**Finding the share of Te replaced by S that gives LaTe (rock salt) a target density**

The aim is to find the share of Te replaced by S at which LaTe (rock salt) has a density of 6.201 g/cm³ (tolerance 0.050 g/cm³). Calculations were run with r2SCAN in the unnamed code. The available settings are limited to 0, 33.3, 66.7 and 100 %.

Starting at 66.7 %, the value obtained is 5.885 g/cm³. Being too low, the first result leaves the direction open. A second run at 100 % returns 5.563 g/cm³. From a linear estimate the target should lie at roughly 34 %. The run is made at 33.3 %, the closest available setting, and returns 6.189 g/cm³. With 6.189 g/cm³ at 33.3 %, the condition is satisfied and the search ends after three runs.